## Tuning the mean nearest-neighbour distance of Ti3Nb3Al2C4 (P-3m1) by biaxial strain in the (0001) plane

We search for the biaxial strain in the (0001) plane that brings the mean nearest-neighbour distance of Ti3Nb3Al2C4 (P-3m1) to 2.2595 Å. The tolerance is 0.0010 Å. All runs use r2SCAN in GPAW 26.7.0. We can run at -1, 0, +1 and +2 %. No other settings are possible.

First run: at 0 %, the value is 2.2670 Å.

So far the result is too high. Since stretching a crystal usually moves its atoms apart, the next run uses -1 %. The result is 2.2599 Å.

This result meets the target. The search stops after two runs.